The task is to find the biaxial strain in the (001) plane at which Zr2SiGeO8 (I-4) has a density of 5.535 g/cm³, to within 0.007 g/cm³, using calculations with CHGNet 0.3.0 in the chgnet package. For this task, the runs have been set up at -3, -2, -1 and 0 % and at no other settings.

Our first run is at 0 %, and it comes out at 5.406 g/cm³. Since the value is too low and stretching a crystal usually lowers its density, there is no need to test settings on the other side. The next run, at −1 %, produces 5.454 g/cm³. Fitting a straight line through the last two runs, we expect the target at about −2.7 %, so the next run is at −3 %, the nearest possible setting. It gives 5.539 g/cm³. This meets the target of 5.535 g/cm³ within the tolerance, and the search is complete.